We're searching for the share of Rh replaced by Ru that gives Rh (fcc) a volume per atom of 13.891 Å³, plus or minus 0.010 Å³, by running PET-OMat-S in UPET at several settings. The set of possible runs is limited to 0, 25, 50, 75 and 100 %.

We start at 25 % and get 13.957 Å³. That's too high, but one run doesn't tell us which way to go, so we try 0 % next. It gives 14.040 Å³.

A straight line through the last two results hits the target at roughly 45 %. The nearest setting to that is 50 %, which gives 13.895 Å³. That is within the tolerance, so the search ends here, after three runs.